### Ga2O3 (C2/m): setting the volume per atom by biaxial strain in the (001) plane

For Ga2O3 (C2/m), the question is which biaxial strain in the (001) plane gives a volume per atom of 11.124 Å³, to within 0.030 Å³. It is answered with SevenNet-l3i5 calculations in SevenNet 0.13.0. Calculations are restricted to -2, -1, 0, +1 and +2 %, with no values in between.

A first run at 0 % yields 10.957 Å³. The value so far is too low. Since stretching a crystal usually gives it more volume, the next setting is +1 %, which gives 11.115 Å³. That is close enough to 11.124 Å³, and the search finishes here.